Which of these 9 crystals that contain phosphorus has a density of 6.15 g/cm³, within 0.10 g/cm³? To find out, I calculate the density for one candidate at a time with PET-OMat-S in UPET. The mean atomic mass of each candidate is already known and is listed below.

\begin{tabular}{lr}
\hline
candidate & mean atomic mass (u) \\
\hline
SiP2 (Pa-3) & 30 \\
B3P2N (P3m1) & 18 \\
Ta2As3P (Cm) & 103 \\
Al3Ga2In3As2P6 (P1) & 56 \\
Al3InAsP3 (Pmm2) & 45 \\
CaRu2P2 (I4/mmm) & 61 \\
LaEuP2O8 (I-4m2) & 40 \\
CrFeBP (Pmn2\_1) & 37 \\
LiCoPO4 (R-3) & 23 \\
\hline
\end{tabular}

In earlier results for crystals that contain phosphorus, the ones with a higher mean atomic mass were mostly also the ones with a higher density, and that guided the order of the search. I started with LiCoPO4, which gave 3.30 g/cm³. Since the result is below the target, I moved to a higher mean atomic mass and took CaRu2P2 (61 u), which gave 6.19 g/cm³. That matches the target of 6.15 g/cm³ within the tolerance, so this is the crystal I was looking for. It took two runs to find it.